# Search among crystals that contain gallium for a target effective electron mass

Search over 9 crystals that contain gallium for an effective electron mass of 0.13 mₑ, within 0.01 mₑ. Method: PBE+D3. Program: SIESTA. One candidate per run. Before these calculations, all structures had been relaxed with PBEsol.

The band gap of each candidate is known from earlier calculations. The table lists them.

| candidate | band gap (eV) |
|---|---|
| AlGaIn2Sb4 (I-4) | 0.3 |
| AlGa4Sb5 (R3m) | 0.3 |
| Ga3SbAsP (Imm2) | 0.4 |
| GaAs (wurtzite) | 0.6 |
| Al2GaInO6 (R3) | 3.2 |
| AlGa2As2P (P1) | 1.4 |
| Ga4InN5 (R-3m) | 0.5 |
| AlGaO3 (R3) | 3.9 |
| GaBSbAs (R3m) | 0.8 |

The choice follows a trend seen in earlier results for crystals that contain gallium. There, a larger band gap mostly means a larger effective electron mass.

1. First candidate: AlGaO3, with 0.33 mₑ.
2. Above the target. A smaller band gap is needed, so AlGa2As2P comes next, with 1.4 eV. Its result is 0.13 mₑ.

This is the crystal searched for. The search ends.